We screened 12 crystals of space group P3m1 that contain arsenic for a longitudinal speed of sound of 5.619 km/s, within 0.060 km/s, by calculating one candidate at a time with MACE-MPA-0 in MACE 0.3.16.

The table below gives the known mean atomic mass of each candidate.

| candidate | mean atomic mass (u) |
|---|---|
| AlIn2As2P | 72.91 |
| AlGa5As5P | 65.10 |
| GaIn5As5P | 87.45 |
| Al2GaB3As6 | 50.47 |
| AlGa2AsP2 | 50.55 |
| GaAl3As4 | 56.29 |
| GaB3As4 | 50.23 |
| GaInAsN | 68.37 |
| CaZn2SbAs | 73.50 |
| Al2Ga4As5P | 61.54 |
| Al4B4Sb5As3 | 61.55 |
| AlGa5SbAs5 | 72.66 |

Candidates were chosen according to earlier findings for crystals of space group P3m1 that contain arsenic, in which a higher mean atomic mass mostly accompanied a lower longitudinal speed of sound. The calculation for Al4B4Sb5As3, the first candidate, yielded 4.944 km/s. The result fell short of the target, so a candidate with a lower mean atomic mass was calculated next. For GaB3As4, with 50.23 u, the result was 5.611 km/s. The search among crystals ended here, as this candidate matched the target within the tolerance.